# Finding a crystal with a chosen minimum direct gap among crystals of space group I-4 that contain oxygen

The question is which of 14 crystals of space group I-4 that contain oxygen reaches a minimum direct gap of 7.445 eV, to within 0.200 eV. Each candidate is calculated in turn using HSE06 in VASP 6.6.1. The calculations used crystal structures that had been relaxed beforehand with PBEsol. Below, the table lists the mean atomic mass of each candidate, which is already known.

| candidate | mean atomic mass (u) |
|---|---|
| BaCaWMoO8 | 49 |
| ZrHfTiGeO8 | 43 |
| ZnSO4 | 27 |
| CuAuRe2O8 | 63 |
| NaAuRe2O8 | 60 |
| SiGeSn2O8 | 39 |
| LiAuRe2O8 | 59 |
| GaPO4 | 27 |
| ZrHfTiSiO8 | 39 |
| BaSrW2O8 | 60 |
| BiAsO4 | 58 |
| Zr2HfTiO8 | 45 |
| MgSO4 | 20 |
| ScHf2TaO8 | 59 |

For crystals of space group I-4 that contain oxygen, earlier results show that a higher mean atomic mass mostly goes with a smaller minimum direct gap, and the choice of candidates followed this trend.

For the first candidate, BiAsO4, the result is 4.621 eV. The result is below the target, so we choose a crystal with a lower mean atomic mass, namely SiGeSn2O8 (39 u). It gives 3.423 eV. Against the rule of thumb, SiGeSn2O8 gives a result further from the target. The mean atomic mass alone therefore does not decide the outcome, and the search goes on. Since the value is too low, the next candidate is MgSO4, with a lower mean atomic mass of 20 u. Its result is 7.431 eV. The search stopped here, since this crystal gives the required value within the tolerance.